Which of 11 crystals that contain hafnium has a Debye temperature of 483.9 K, within 10.0 K? We calculate the Debye temperature for one candidate at a time, with PET-OMat-S in UPET. Known volume per atom of the candidates, from earlier calculations:

| candidate | structure | volume per atom (Å³) |
|---|---|---|
| Zr2Hf3TiN6 | P2/m | 11.54 |
| HfWN2 | P-6 | 11.75 |
| HfTiCN | P4/mmm | 11.17 |
| Hf2CrMoN4 | P4mm | 10.74 |
| HfTiC2 | P4/mmm | 11.46 |
| HfMoC | P3m1 | 14.18 |
| HfGeO4 | I-4m2 | 12.61 |
| Hf2ZnC | P6_3/mmc | 16.54 |
| Hf2WMoN4 | C2/m | 11.00 |
| HfN | rock salt | 11.65 |
| Zr3HfC3N | R3m | 12.73 |

For crystals that contain hafnium, earlier results link a larger volume per atom mostly to a lower Debye temperature. The next candidate is chosen accordingly. We start with HfGeO4. Its Debye temperature comes out as 415.4 K. Too low. We move to a smaller volume per atom and take HfTiC2 (11.46 Å³), which gives 613.3 K. A straight line through the last two results meets the target at a volume per atom of about 12.21 Å³, so we calculate HfWN2, the nearest remaining at 11.75 Å³, and get 481.1 K. This is the crystal that was looked for, and the search ends.